Suppose we need the minimum direct gap of MgC2 (I4/mmm) to be 2.60 eV, within 0.05 eV. We find the thickness of a film with (001) faces that achieves this by calculating with PBE in GPAW at one setting after another. Runs were not possible at arbitrary settings. We could use 5.6, 8.4, 11.3 and 14.1 Å and no others.

Our first calculation is at 14.1 Å. The result is 2.42 eV. We started at the edge of the range of settings. That result was too low, which left only the settings on one side as candidates. Of these, 8.4 Å came next, with a result of 2.76 eV. At 8.4 Å we were on one side of the target and at 14.1 Å on the other. The next run, at 11.3 Å, sits between the two and gives 2.59 eV. That is close enough to the target of 2.60 eV, and no further runs were needed. In total the search took three runs.